For ScGaN2 (P3m1), we search for the biaxial strain in the (11-20) plane that gives a minimum direct gap of 2.53 eV, with a tolerance of 0.04 eV. The calculations use SCAN in GPAW. Before running these calculations, we relaxed all structures with PBEsol. Calculations are limited to this set: 0, +1.5, +3 and +4.5 %.

At 0 %, our first calculation gives 2.73 eV. The first run, at the outermost setting, gave a value that is too high. With that, the search can only move in one direction. Next comes +3 %, with a result of 2.40 eV. From the last two runs, a linear estimate puts the target at roughly +1.8 %. We run at +1.5 %, as close as we can get, and obtain 2.61 eV. The target of 2.53 eV lies between the results for the neighbouring settings +1.5 % and +3 %, but neither result is within the tolerance. The closer of the two is +1.5 %, with 2.61 eV. A straight line between the two results reaches 2.53 eV at about +2.1 %.

The table below lists every run described above, in the order in which it was made.

| strain (%) | minimum direct gap (eV) |
|---|---|
| 0 | 2.73 |
| 3 | 2.40 |
| 1.5 | 2.61 |